Calculations with PBE in VASP 6.6.1 are used to find the pressure at which the lattice parameter a of SiO2 (I-42d) equals 4.66 Å within 0.03 Å. Runs are restricted to 0, 2.5, 5 and 7.5 GPa, and the search is confined to these settings.

Starting at 0 GPa, the result is 5.04 Å. It is known that pressure usually shortens the lattice parameters. Because the current value is too high, the next run used 5 GPa and obtained 4.64 Å. That result is within the tolerance, and the search stops after two runs. Between the runs, interpolation puts exactly 4.66 Å at about 4.75 GPa.